At what share of Ba replaced by Sr does the density of BaO2 (I4/mmm) come to 5.38 g/cm³, within a tolerance of 0.04 g/cm³? Calculations with SevenNet-l3i5+D3(BJ) in SevenNet 0.13.0 are used to find out. Calculations for this entry are available only at 0, 25, 50, 75 and 100 %.

Starting at 75 %, the calculation gives 4.95 g/cm³. Since the result is too low and one run cannot indicate the direction, 50 % is tried next, with the result 5.14 g/cm³. Taking a straight line through the previous two runs, the target falls at about 18 %, and the closest setting that can be used, 25 %, produces 5.36 g/cm³. With this the result falls inside the tolerance, so no further runs are needed.

The table that follows lists each of these runs in turn, in the order they were made.

\begin{tabular}{lr}
\hline
share replaced (\%) & density (g/cm³) \\
\hline
75 & 4.95 \\
50 & 5.14 \\
25 & 5.36 \\
\hline
\end{tabular}